## Locating a crystal of a given maximum zone-centre phonon frequency without LO shift among crystals of space group F-43m

We ask which of 11 crystals of space group F-43m has a maximum zone-centre phonon frequency without LO shift of 264.70 cm⁻¹, within 20.00 cm⁻¹, and calculate the maximum zone-centre phonon frequency without LO shift one candidate at a time with SevenNet-0 in SevenNet.

The following table collects the mean nearest-neighbour distance of the candidates, taken from earlier calculations.

```
candidate	mean nearest-neighbour distance (Å)
BaCaMgTeO6	2.14
AlNiCu2	2.50
AlCu2Ag	2.63
BaCdCuPd	3.13
ScHfCo4	2.56
LaScTiSnO6	2.14
TiNiCu2	2.54
BaSrDyTaO6	2.23
EuHfAgWO6	2.18
BeFeCoSi	2.33
CaZrHfPbO6	2.24
```

Earlier results for crystals of space group F-43m show that those with a larger mean nearest-neighbour distance mostly have a lower maximum zone-centre phonon frequency without LO shift. This guides the choice of candidates.

The first candidate is BeFeCoSi, and its maximum zone-centre phonon frequency without LO shift comes out as 439.64 cm⁻¹. Too high. The next candidate, TiNiCu2, has a larger mean nearest-neighbour distance (2.54 Å) and yields 208.22 cm⁻¹. A linear estimate from the last two results suggests a mean nearest-neighbour distance of about 2.49 Å. Among those left, AlNiCu2 is closest with 2.50 Å. Its result is 272.89 cm⁻¹. This crystal meets 264.70 cm⁻¹, and the search concludes.